Aim: to find the share of Li replaced by Na at which the Young's modulus of Li3TlTe3 (Pm-3m) reaches 23 GPa, within 1 GPa. Method: PBE calculations in the unnamed code. No setting other than 0, 33.3, 66.7 and 100 % can be used in the runs.

At 100 % the first result is 15 GPa.

Since the result at the extreme setting was already too low, the search continues on the one remaining side with 33.3 %, which gives 22 GPa.

This meets the target of 23 GPa within the tolerance, and the search stops here.